**Search for the share of S replaced by Se at which PtS (P4_2/m) reaches a set band gap**

The question is at which share of S replaced by Se the band gap of PtS (P4_2/m) reaches 0.349 eV, within 0.007 eV. I answer it with HLE17 calculations in VASP. The crystal structures were relaxed beforehand with HSE06. My calculations are restricted to the settings 0, 12.5, 50 and 75 %, so I cannot evaluate any value in between.

Run 1 is at 75 %. It gives 0.201 eV. The first run, at the extreme end of the available settings, gave a result that was too low, so only the settings on one side of it remain. I continue with 50 %, which gives 0.223 eV. Moving in the same direction, I run next at 0 % and obtain 0.345 eV. With this the target is met, and I close the search after three runs.

The table below lists all runs described above, in the order in which I made them.

```
share replaced (%),band gap (eV)
75,0.201
50,0.223
0,0.345
```